This search looks for the share of B replaced by Al that brings the in-plane Young's modulus of BN (single layer) to 279.9 N/m within 8.0 N/m. All runs use PBE in Quantum ESPRESSO 7.5. Runs are possible at 0, 25, 50, 75 and 100 % only, so the answer has to be one of these settings.

With the setting at 50 %, the first result is 148.3 N/m. The result lies below the target. To find out which way to move, the next run is made at 25 %, which gives 181.5 N/m. The last step went the right way but not far enough, so the next run is at 0 %, further on. It gives 274.8 N/m. Here the target of 279.9 N/m is met within the tolerance, after three runs in total.

In the table below, the runs described so far are listed in the order in which they were carried out.

```
share replaced (%)  in-plane Young's modulus (N/m)
50                                           148.3
25                                           181.5
0                                            274.8
```